Screening crystals of three elements for a chosen density of states near the Fermi level

The search covers 12 crystals of three elements, with a density of states near the Fermi level of 0.9 states/eV per atom, within 0.1 states/eV per atom, as the aim. One candidate at a time is calculated with rev-vdW-DF2 in VASP. All structures used here had previously been relaxed with rVV10.

The table gives the known mean atomic mass of each candidate.

| candidate | structure | mean atomic mass (u) |
|---|---|---|
| PtSnSe4 | P-3m1 | 105 |
| Hf3Te5Se | R3 | 139 |
| Ga2GeTe4 | R3m | 103 |
| Sc2GeTe4 | R3m | 96 |
| MoAsBr | P-6m2 | 84 |
| MoBrN | P-6m2 | 63 |
| Ti3Te5Se | R3 | 96 |
| Zr2MoSe6 | C2/m | 84 |
| MoPBr | P-6m2 | 69 |
| BSbN2 | P-6m2 | 40 |
| Sn3Te5Se | R3 | 119 |
| TiMoTe4 | P-6m2 | 109 |

Among crystals of three elements, a higher mean atomic mass has mostly come with a lower density of states near the Fermi level in earlier results, which guides the selection.

For Sc2GeTe4, the first candidate, the density of states near the Fermi level comes out as 0.2 states/eV per atom. Since the result is too low, MoBrN is taken next, with its lower mean atomic mass of 63 u. It gives 0.9 states/eV per atom. This crystal matches the target, and the search ends here.